Which of the crystals of three elements has the wanted volume per atom?

Our goal is a volume per atom of 11.93 Å³, within 0.50 Å³, among 12 crystals of three elements. We compute the volume per atom of one candidate after another with PBEsol in VASP. We already know the mean atomic mass of every candidate, as the table shows.

| candidate | mean atomic mass (u) |
|---|---|
| FeSbS3 (R3c) | 55 |
| LiCdPd2 (Heusler) | 83 |
| LaPtSn (Pnma) | 151 |
| YRuB (P-62m) | 67 |
| InCo2Ni (Cmmm) | 73 |
| InPtSn (P-4m2) | 143 |
| Mn4AgO8 (R-3m) | 35 |
| Al3AsP2 (C222) | 36 |
| CrFePt2 (P4/mmm) | 125 |
| CoRuB2 (P2_1/m) | 45 |
| TiC2O6 (C222) | 19 |
| Cs2BrF (P4/mbm) | 91 |

For crystals of three elements, earlier results link a higher mean atomic mass to a larger volume per atom in most cases. We let this steer the search.

First we calculate FeSbS3, which gives a volume per atom of 17.41 Å³. We need a lower value, so we choose TiC2O6, with a lower mean atomic mass of 19 u. Its result is 11.37 Å³. A linear estimate from the last two results points to a mean atomic mass of about 22 u. We take Mn4AgO8, at 35 u the closest remaining candidate, and obtain 12.12 Å³. So this is the crystal we want. The search takes three runs in total.